Which of the films that contain gallium reaches a given ionisation energy

Using PW91 in SIESTA, we work through 10 films that contain gallium, one at a time, in search of an ionisation energy of 5.88 eV within 0.04 eV. Before these calculations, the crystal structures are relaxed with PBE.

For each candidate, the band gap is already known from earlier calculations:

| candidate | crystal structure | film | band gap (eV) |
|---|---|---|---|
| Ga3AsP2(110) | – | 12 Å, As at the surface | 1.12 |
| GaTlTeSe(100) | P4/mbm | 4.2 Å | 0.96 |
| AlGa2As3(010) | Imm2 | 12.2 Å | 1.04 |
| GaP(110) | – | 12 Å, P at the surface | 1.20 |
| Li3Al2GaO6(10-10) | P31m | 13.9 Å | 1.72 |
| Al5Ga5In5Sb6As9(010) | – | 10 Å, Sb at the surface | 0.35 |
| GaInP2(11-20) | R3m | 8.1 Å | 1.42 |
| AlGaInAs3(010) | – | 10 Å, As at the surface | 0.88 |
| GaInN2(11-20) | R3m | 10.2 Å | 0.67 |
| GaSb(110) | zinc blende | 17.6 Å | 0.42 |

The choice follows a trend from earlier results for films that contain gallium: where the band gap is larger, the ionisation energy is mostly higher as well. We begin with GaInN2(11-20), which gives 5.20 eV. The result is too low. A larger band gap points to GaP(110), with 1.20 eV, and the calculation gives 5.18 eV. Contrary to the rule of thumb, GaP(110) takes the result further from the target, which shows that the band gap is not all that counts. To bring the result up, we take a crystal with a larger band gap, namely Li3Al2GaO6(10-10) at 1.72 eV. Its result is 5.89 eV. The value lies within the tolerance, so this is the crystal in question and no further candidates need checking.